Which biaxial strain in the (11-20) plane gives the density we want for Sr2LaRuO6 (R-3)

The question for this entry: at which biaxial strain in the (11-20) plane does the density of Sr2LaRuO6 (R-3) reach 5.832 g/cm³, within 0.020 g/cm³? We answer it with PBE calculations in Quantum ESPRESSO. The setup allows runs at -3, -1.5, 0, +1.5 and +3 % and at nothing in between.

Starting point: 0 %, which gives 5.625 g/cm³. The current result is too low. It helps to recall that stretching a crystal usually lowers its density. Following that, we moved to -1.5 %, with a result of 5.726 g/cm³. Drawing a straight line through the last two points puts the target near -3.1 %. So we go to -3 %, which gives 5.834 g/cm³. That meets the target of 5.832 g/cm³ within the tolerance, so no further runs are needed.